We look for the share of In replaced by Ga that gives InP (zinc blende) an entropy at 298 K of 31.26 J/(K·mol of atoms), to within 0.30 J/(K·mol of atoms). Each run is a PET-OMAD-S calculation in UPET 0.3.1. The choice of settings is fixed. Calculations can be done at 0, 25, 50, 75 and 100 %, and at no other values.

Run one is at 75 %. It yields 28.73 J/(K·mol of atoms). The result is too low. One run says nothing about direction. So 100 % is tried. The result is 27.05 J/(K·mol of atoms). Wrong direction. We turn around and try 25 %, which gives 31.24 J/(K·mol of atoms). This is within the tolerance. The search ends.